Finding the pressure at which MgZrTiO5 (Cmc2_1) reaches a target lattice parameter b

Using the unnamed code with r2SCAN, we search for the pressure that gives MgZrTiO5 (Cmc2_1) a lattice parameter b of 9.928 Å, accepting any result within 0.007 Å of this value. Only the settings 0, 2, 4 and 8 GPa are admissible in the runs, which means that the search proceeds over these values alone.

A first calculation at 0 GPa gives a value of 10.060 Å. As the current result is too high and pressure usually shortens the lattice parameters, the search continues on the side this indicates, with 4 GPa. That run gives 9.991 Å.

Fitting a straight line to the last two results suggests a setting of about 7.7 GPa. The run at 8 GPa, which is closest to this estimate, gives 9.924 Å. With this value inside the tolerance, the search is complete after three runs.